Which of 12 crystals that contain phosphorus has a formation energy of -0.54 eV/atom, within 0.06 eV/atom? Calculations with PBE in CP2K 2026.2 answer this, one candidate at a time.

For each of the candidates, the volume per atom has been determined in previous calculations. The values are as follows.

```
candidate      structure  volume per atom (Å³)
Si2As3PO14            P1                 10.76
YGa7P8              P3m1                 22.14
LaPd2P2           I4/mmm                 17.98
SiP2O7            P2_1/c                  9.74
Cs2Cd3P2Se        P6/mmm                 56.02
TaP            NiAs type                 15.77
AlIn3Sb3P           Pmm2                 32.42
Ga4In2As3P3           P1                 24.23
AlIn3P2N2           P3m1                 19.67
Al4Tl4Sb3AsP4       P3m1                 28.24
MgSiP2              R-3m                 16.99
TiNbPC            P4/mmm                 13.38
```

Among crystals that contain phosphorus, a larger volume per atom has mostly gone together with a higher formation energy in earlier results. The search makes use of this tendency.

1. The search starts with SiP2O7, and the result is -2.12 eV/atom.
2. Since the result falls short of the target, we turn to a larger volume per atom and take AlIn3Sb3P, with 32.42 Å³, which gives -0.15 eV/atom.
3. On a linear estimate from the last two results, the target corresponds to a volume per atom of roughly 27.93 Å³. The closest remaining candidate is Al4Tl4Sb3AsP4, at 28.24 Å³, which yields 0.00 eV/atom.
4. Contrary to the rule of thumb, Al4Tl4Sb3AsP4 takes the result further from the target, which shows that the volume per atom is not the only factor at work. We continue the search all the same. Being too high, this points towards a smaller volume per atom. The candidate LaPd2P2, with a volume per atom of 17.98 Å³, gives -0.99 eV/atom.
5. The last two results, read as a straight line, place the target at a volume per atom of about 22.64 Å³. This points to YGa7P8, the nearest of the remaining candidates at 22.14 Å³, which gives -0.49 eV/atom.

With this value inside the tolerance, the crystal in question has been found.